# Searching films that contain mercury for a wanted electron affinity

In this part we want to find which of 9 films that contain mercury has an electron affinity of 5.21 eV, within 0.03 eV. The electron affinity is calculated for one candidate at a time with r2SCAN in GPAW 26.7.0. From earlier calculations we already know the band gap for every candidate. These values are shown here:

```
candidate	crystal structure	film	band gap (eV)
CdHg4S5(100)	Imm2	8.3 Å	1.2
ZnHg2Te3(010)	Imm2	20.6 Å	0.7
MgCdHgTe3(010)	Imm2	9.2 Å	1.7
Hg3Te2Se(100)	I-4m2	4.5 Å	1.3
HgS(110)	zinc blende	16.7 Å	0.6
ZnHgSe2(11-20)	R3m	4.1 Å	2.0
CdHgTeS(11-20)	P3m1	6.6 Å	1.7
MgHgSe2(11-20)	R3m	4.3 Å	2.3
CdHgS2(100)	Pmn2_1	6.3 Å	2.0
```

To pick candidates, we used a trend from earlier results for films that contain mercury. There, a larger band gap mostly comes with a smaller electron affinity.

First we calculated Hg3Te2Se(100): 3.99 eV. The value is below the target, so we picked HgS(110), which has a smaller band gap (0.6 eV). Its result is 5.20 eV. Since this is within the tolerance of the target, we can stop here.